**Which biaxial strain in its plane gives WS2 (single layer) the electron affinity I want**

This page records a search for the biaxial strain in its plane that brings the electron affinity of WS2 (single layer) to 3.74 eV (tolerance 0.03 eV), using PBEsol in VASP 6.6.1. Runs are possible at 0, +0.75, +1.5 and +3 % and at no other settings.

At +3 % the result is 4.30 eV.

The next run uses +0.75 % and gives 3.90 eV. I chose it because the first run, made at the extreme setting, gave a result that was too high, so only settings on one side were left.

From a linear estimate over the last two runs, the target should be near -0.15 %. The nearest setting I can use is 0 %: 3.76 eV.

This meets the target of 3.74 eV within the tolerance, and I stopped after three runs.